**Searching among crystals that contain tin for a given effective electron mass**

Which of 14 crystals that contain tin has an effective electron mass of 0.523 mₑ, within 0.010 mₑ? To find out, the effective electron mass is calculated with SCAN in VASP 6.6.1 for one candidate at a time. Relaxation of the crystal structures had been carried out with PBE before the present calculations. For every candidate the band gap is already known from earlier calculations. The table below collects these values.

```
candidate             band gap (eV)
Li2ZnSnS4 (Pmn2_1)              2.2
Hf2SiSnO8 (Immm)                2.5
Mg2ZrSnO6 (P4/mmm)              1.2
Hf2SiSnO8 (I-4m2)               3.8
SrSn2PbO6 (I-42m)               1.8
Cs2SnPbBr3Cl3 (Pm)              1.7
Hf4SiGeSn2O16 (Pmmm)            2.4
Rb4SnO4 (P-1)                   2.6
GeSnPb2Cl8 (P2/m)               2.9
Mg2SiSnN4 (I-4)                 2.4
Li2ZnSnS4 (I-4)                 2.5
Ge4SnTe4S (R3m)                 0.6
GeSnO4 (P2/c)                   1.7
Si2GeSnO8 (Cmmm)                2.8
```

Earlier results for crystals that contain tin show that those with a larger band gap mostly have a larger effective electron mass. This trend guides the choice of candidates. We begin with Li2ZnSnS4 (I-4), which gives 0.401 mₑ. Below the target as it is, this result calls for a crystal with a larger band gap. The choice falls on Hf2SiSnO8 (I-4m2), with 3.8 eV, which gives 0.545 mₑ. Above the target as it is, this result calls for a crystal with a smaller band gap. The choice falls on GeSnPb2Cl8, with 2.9 eV, which gives 0.524 mₑ. Thus GeSnPb2Cl8 is the crystal sought, with a value of 0.524 mₑ, found after three runs.